Search over thickness of a film with (001) faces for a chosen work function of MoGe2 (Pnma)

At which thickness of a film with (001) faces does the work function of MoGe2 (Pnma) reach 4.014 eV, within 0.006 eV? I answer this with PBEsol calculations in GPAW. Calculations can be run at 4.3, 8.5, 12.8 and 17.1 Å, but not at values in between or beyond these.

My first run is at 8.5 Å and gives 4.039 eV. Too high so far. I need a second point to see the direction, and the run at 17.1 Å gives 3.995 eV.

Since the target falls between the values at 8.5 Å and 17.1 Å, I try 12.8 Å next and get 4.016 eV. The search is complete after three runs, as the result falls within the tolerance.